Search over biaxial strain in the (0001) plane for a target strain normal to the plane in HfTiS4 (P-3m1)

The question is at which biaxial strain in the (0001) plane the strain normal to the plane of HfTiS4 (P-3m1) reaches 0.330 %, within 0.080 %. Calculations with rev-vdW-DF2 in VASP 6.6.1 answer it. Runs are available only at -2, -1, +1 and +2 %.

Starting at +2 %, the calculation gives -0.888 %. The last result was too low. The next setting was chosen on the side indicated by a known effect. That effect is that a crystal that is stretched in a plane usually gets thinner across it. With -1 %, the value is 0.383 %. The target of 0.330 % is reached within the tolerance. The search ends here after two runs.